### Search among crystals of three elements for a prescribed shear modulus

The search covers 14 crystals of three elements, with the aim of finding a shear modulus of 52 GPa (tolerance 6 GPa). Candidates were calculated one after another with LDA in VASP 6.6.1. For each candidate, the volume per atom is available from earlier calculations and is given in the following table.

```
candidate  structure  volume per atom (Å³)
YAg3C          Pm-3m                  16.4
RhRu3N         Pm-3m                  12.1
MgZnSe2          R3m                  23.5
Cd2TeSe        P-4m2                  30.1
Sc2VN3         P-3m1                   9.8
ScIn3N4        Pm-3m                  12.0
MgZnSe2       P6_3mc                  23.5
Si2CO6            C2                  10.1
Ga2AsP          P3m1                  20.8
YAgSe2          P3m1                  24.5
NiAg5Sn2        Pmm2                  16.6
In4PN3         P-43m                  17.2
Zn2CdO3         P3m1                  12.7
MgSnN2           R3m                  13.7
```

For crystals of three elements, earlier results indicate that the shear modulus tends to be lower when the volume per atom is larger. This was used to select the next candidate. The search starts with ScIn3N4, which gives 114 GPa. To lower the result, a candidate with a larger volume per atom was selected: In4PN3, with 17.2 Å³. It gives 44 GPa. Connecting the last two results by a straight line gives a volume per atom of about 16.6 Å³ for the target. The next candidate, NiAg5Sn2 (16.6 Å³), gives 33 GPa. NiAg5Sn2 moved the result away from the target. The volume per atom thus does not fully govern the outcome, and the search was continued. To raise the result, a candidate with a smaller volume per atom was selected: MgSnN2, with 13.7 Å³. It gives 57 GPa. With this result within the tolerance, the search is complete. It required four runs.